Calculations with PBE+D3(BJ) in ABINIT 10.8.3 serve to determine the biaxial strain in the (0001) plane at which SiGe3 (P3m1) reaches a mean nearest-neighbour distance of 2.36 Å, within 0.01 Å. Calculations can be carried out only at the following settings: -4.5, -3, -1.5 and 0 %.

The first run, at 0 %, gives 2.42 Å. So far the result is too high, and stretching a crystal usually moves its atoms apart. This points to -1.5 % as the next setting, which yields 2.40 Å. A straight line through the last two runs reaches the target at about -4.5 %. The nearest available setting is -4.5 %, which gives 2.36 Å. This is within the tolerance of the target, and the search ends.